The biaxial strain in the (0001) plane that gives ZnCdSe2 (P6_3mc) a chosen in-plane stress

For ZnCdSe2 (P6_3mc), the in-plane stress depends on biaxial strain in the (0001) plane. The aim is a value of 2.60 GPa, within 0.30 GPa. The calculations are done with PBEsol in VASP 6.6.1. The settings at which a calculation may be performed are restricted to -3, -1.5, +1.5 and +3 %.

At -1.5 %, the first run yields -1.51 GPa.
So far the result was too low. It is known that more stretching needs more tensile stress. That pointed to +3 % as the next setting. The run gave 2.69 GPa.
The target is met within the tolerance. That ends the search after two runs.
Between the runs, the value 2.60 GPa is reached at roughly +2.90 %. This comes from interpolation.